# Which biaxial strain in the (001) plane brings the density of Sc3Ga2N5 (C2/m) to a set value?

Which biaxial strain in the (001) plane gives Sc3Ga2N5 (C2/m) a density of 5.40 g/cm³, to within 0.01 g/cm³? Runs with PBEsol in VASP 6.6.1 settle the question. Only the settings -2.25, -1.5, -0.75 and 0 % are available for runs.

You start at -0.75 % and obtain 5.45 g/cm³. The current value is too high. From physics we know that stretching a crystal usually lowers its density, so 0 % is the sensible next choice. It yields 5.40 g/cm³. That meets the target within the tolerance. The search ends here, after two runs.